The density of Al4BSb5 (Imm2) as a function of share of Sb replaced by As

For Al4BSb5 (Imm2), which share of Sb replaced by As brings the density to 4.36 g/cm³, give or take 0.03 g/cm³? We find out by running PBEsol in VASP. Calculations can be done at 0, 40, 60, 80 and 100 % and at no other settings.

We start at 60 % and get 4.20 g/cm³. Too low so far. A second run at 40 %, to learn the direction, gives 4.34 g/cm³. This is within the tolerance, and no further runs are needed.